**Finding a wanted elastic constant C11 among crystals of four elements**

My question here is which of 12 crystals of four elements reaches an elastic constant C11 of 118.45 GPa, with a tolerance of 10.00 GPa. I answered it by calculating candidates one after another with MACE-MPA-0 in MACE 0.3.16.

Earlier calculations provide the formation energy of every candidate, and I collect them here.

| candidate | formation energy (eV/atom) |
|---|---|
| In2BAsP2 (P3m1) | 0.1538 |
| Nd2TiAlO6 (P4/mmm) | −3.2796 |
| HfVWC2 (R3m) | −0.3684 |
| Ta3Nb4VC4 (P3m1) | −0.5551 |
| Al2Ga3InN6 (P-4m2) | −0.7148 |
| Mg2Zn3CdS6 (P3m1) | −0.9722 |
| La2GaInNi8 (P-6m2) | −0.3257 |
| Na2TaAsO6 (R-3) | −2.1462 |
| YInCu2O4 (P-3m1) | −1.8804 |
| TiAl2GaO6 (R3) | −2.7767 |
| ZrHfSiC (P4/mmm) | −0.3427 |
| AlGa7As6N2 (R3m) | −0.2338 |

My choice is guided by earlier results for crystals of four elements, in which those with a higher formation energy mostly show a lower elastic constant C11. The first candidate is Nd2TiAlO6, with an elastic constant C11 of 319.74 GPa. The result is above the target. Moving to a higher formation energy, I took YInCu2O4, at −1.8804 eV/atom, which gives 155.35 GPa. This is too high, so I turned to a crystal with a higher formation energy: Mg2Zn3CdS6, whose formation energy is −0.9722 eV/atom. It gives 92.09 GPa. In all, I made three runs in this search. On the evidence of those runs and of the rule by which candidates were chosen, the crystal I was seeking should have a formation energy between −1.8804 eV/atom and −0.9722 eV/atom, but no candidate left untried lies in that interval. The closest value among my results was 92.09 GPa, obtained for Mg2Zn3CdS6.